Selection among crystals of space group Cmm2 by formation energy

Among 12 crystals of space group Cmm2, we seek one with a formation energy of −3.1598 eV/atom within 0.1000 eV/atom. The formation energy is calculated for one candidate at a time with MACE-MPA-0 in MACE 0.3.16. For each candidate, the mean nearest-neighbour distance has been determined in earlier calculations. These values are collected below.

```
candidate    mean nearest-neighbour distance (Å)
Zr2HfTa5Si4                               2.6647
Zr2TiSiO8                                 1.9109
Hf2NbSiO8                                 1.9209
YScSi3N4O3                                1.7866
HfSiGeSnO8                                1.8744
Hf2TiNbO8                                 2.0176
Al2In2Sb3As                               2.6372
Ti2GeSnO8                                 1.9460
ZrCo3Ni3Si6                               2.3789
Hf2TiNbS8                                 2.4275
Al3InSb2As2                               2.5751
Hf2TiNbSe8                                2.5499
```

For crystals of space group Cmm2, prior data suggest that the mean nearest-neighbour distance and the formation energy rise together: a larger mean nearest-neighbour distance mostly coincides with a higher formation energy. This relation is used to guide the search.

The search starts with Hf2TiNbSe8, which gives −0.9765 eV/atom.

This result is too high, so a crystal with a smaller mean nearest-neighbour distance is chosen next: Hf2NbSiO8, with a mean nearest-neighbour distance of 1.9209 Å. It gives −3.1115 eV/atom.

This crystal is therefore the one sought, and the search ends after two runs.